To see where the work function of TaS2 (single layer) comes to 6.03 eV within 0.01 eV, I varied the biaxial strain in its plane and calculated each case with PBE in the unnamed plane-wave code. I can't choose the setting freely. The runs can be done at 0, +1, +2 and +4 % and at no other values.

At 0 %, the first result was 5.93 eV. The value from my first run was too low, and that run had used the last setting available in that direction. That left one side only, so I tried +2 % and got 5.98 eV.

Following a straight line through the last two results, I expected the target near +4.0 %. So I tried +4 %, the nearest setting, and got 6.03 eV. This meets the target of 6.03 eV within the tolerance, and I ended the search after three runs.